To find the crystal among 14 palladium-doped crystals that contain gold whose change in volume per atom is -0.56 %, within 0.03 %, the candidates were calculated one by one with UPET 0.3.1 at the PET-OMat-S level. The distance to the site's neighbours of each candidate is already known from earlier calculations and is listed in the table below.

```json
[
  {"candidate": "Zr3Au", "crystal structure": "Pm-3n", "defect": "Pd-doped, cell of 32 atoms", "mean distance to neighbours (Å)": 3.074},
  {"candidate": "Au", "crystal structure": "fcc", "defect": "Pd-doped, cell of 27 atoms", "mean distance to neighbours (Å)": 2.916},
  {"candidate": "Al2Au", "crystal structure": "antifluorite", "defect": "Pd-doped, cell of 24 atoms", "mean distance to neighbours (Å)": 2.564},
  {"candidate": "Cu3Au", "crystal structure": "Cu3Au type", "defect": "Pd-doped, cell of 32 atoms", "mean distance to neighbours (Å)": 2.640},
  {"candidate": "InCu4Au3Sn4", "crystal structure": "P4mm", "defect": "Pd-doped, cell of 24 atoms", "mean distance to neighbours (Å)": 2.866},
  {"candidate": "MgAu", "crystal structure": "CsCl type", "defect": "Pd-doped, cell of 32 atoms", "mean distance to neighbours (Å)": 2.831},
  {"candidate": "Au2P3", "crystal structure": "C2/m", "defect": "Pd-doped, cell of 30 atoms", "mean distance to neighbours (Å)": 2.352},
  {"candidate": "AgAu3", "crystal structure": "Cu3Au type", "defect": "Pd-doped, cell of 32 atoms", "mean distance to neighbours (Å)": 2.913},
  {"candidate": "Au3Pt5", "crystal structure": "I4/mmm", "defect": "Pd-doped, cell of 32 atoms", "mean distance to neighbours (Å)": 2.829},
  {"candidate": "Ti3Au", "crystal structure": "Pm-3n", "defect": "Pd-doped, cell of 64 atoms", "mean distance to neighbours (Å)": 2.838},
  {"candidate": "LuInAu2", "crystal structure": "Heusler", "defect": "Pd-doped, cell of 32 atoms", "mean distance to neighbours (Å)": 2.965},
  {"candidate": "Li2AuGe", "crystal structure": "F-43m", "defect": "Pd-doped, cell of 32 atoms", "mean distance to neighbours (Å)": 2.648},
  {"candidate": "TiAu", "crystal structure": "P4/nmm", "defect": "Pd-doped, cell of 32 atoms", "mean distance to neighbours (Å)": 2.990},
  {"candidate": "TiAu2", "crystal structure": "I4/mmm", "defect": "Pd-doped, cell of 27 atoms", "mean distance to neighbours (Å)": 2.813}
]
```

Earlier results for palladium-doped crystals that contain gold show that those with a larger distance to the site's neighbours mostly also have a larger change in volume per atom, and this trend was used to guide the choice of candidates. The first calculation was done for Pd-doped Au3Pt5, and the result is -0.46 %. Because the last result is too high, Pd-doped TiAu2 was taken next, as its distance to the site's neighbours of 2.813 Å is smaller, and the calculation gives -0.54 %. This is close enough to the target of -0.56 %, so this crystal is the one that was sought, found after two runs.